At which biaxial strain in the (0001) plane does the density of PdTe (NiAs type) come to 9.370 g/cm³, within 0.010 g/cm³? I settle this with PBEsol calculations in the unnamed plane-wave code. The set of settings I can compute is fixed to -1.5, -0.75, 0, +0.75 and +1.5 %, and no other setting can be checked.

At +0.75 %, the first calculation yields 9.171 g/cm³. The last run left the value too low. Given that stretching a crystal usually lowers its density, the next setting should be 0 %. With it I get 9.243 g/cm³. A straight line through the last two runs reaches the target at about -1.32 %. The nearest available setting is -1.5 %, which gives 9.373 g/cm³. That meets the target of 9.370 g/cm³ within the tolerance, and the search ends after three runs.

Below, the runs described in this protocol are given in the order in which I made them.

| strain (%) | density (g/cm³) |
|---|---|
| 0.75 | 9.171 |
| 0 | 9.243 |
| -1.5 | 9.373 |